## SiGe (P-6m2): minimum direct gap against thickness of a hydrogen-capped film with (11-20) faces

This search varies the thickness of a hydrogen-capped film with (11-20) faces for SiGe (P-6m2). The target is a minimum direct gap of 2.9 eV, give or take 0.1 eV. The calculations use r2SCAN in the unnamed plane-wave code. Runs are possible only at 5.9, 7.8, 9.8 and 11.7 Å.

The first run, at 11.7 Å, gives 1.8 eV. The first run at an extreme setting gave a value that was too low. This leaves settings on one side only. We therefore try 9.8 Å. The result is 2.1 eV. That step helped, but not enough. We go on to 7.8 Å. There the value is 2.4 eV. The last step went the right way but not far enough. The next run goes further, to 5.9 Å. It gives 2.8 eV. The tolerance is met, so the search ends. It took four runs in total.